Which of these 9 crystals of space group C2 has a density of 3.830 g/cm³, within 0.090 g/cm³? I calculated the density one candidate at a time with PBE in VASP.

For reference, the mean atomic mass of each candidate, known beforehand:

| candidate | mean atomic mass (u) |
|---|---|
| Se | 79.0 |
| CuOs | 126.9 |
| Al3BAs4 | 48.9 |
| SiGe | 50.4 |
| Al3Ga2P5 | 37.5 |
| Mg3ZnS4 | 33.3 |
| Li | 6.9 |
| Al5As | 35.0 |
| Be3Te4 | 76.8 |

For crystals of space group C2, previous results show the density is mostly higher where the mean atomic mass is higher. We use this to pick the next candidate.

First candidate: CuOs. Its density comes out at 15.763 g/cm³. The result is above the target, so the next candidate should have a lower mean atomic mass. Mg3ZnS4 has 33.3 u and comes out at 3.147 g/cm³. A straight line through the last two results puts the target at a mean atomic mass of about 38.4 u. Among the remaining candidates, Al3Ga2P5 comes nearest, at 37.5 u. It gives 2.982 g/cm³. Against the rule of thumb, Al3Ga2P5 moved away from the target. Mean atomic mass is a guide, not the whole story. We are below the target, so I chose Al3BAs4, which has a higher mean atomic mass (48.9 u). The calculation gives 3.856 g/cm³. This crystal fits the target of 3.830 g/cm³. The search ends here.